Biaxial strain in the (001) plane required for a target volume per atom in Li8S3O (Pm-3m)

At which biaxial strain in the (001) plane does the volume per atom of Li8S3O (Pm-3m) reach 13.89 Å³, within 0.03 Å³? Calculations with PBE in the unnamed code answer this. Runs are available only at 0, +0.75, +1.5 and +2.25 %.

The first run, at 0 %, gives 13.55 Å³. So far the value was too low. The next setting, +1.5 %, lies on the side indicated by the fact that stretching a crystal usually gives it more volume. Its result was 13.89 Å³. This lies within the tolerance of the target, so the search ends.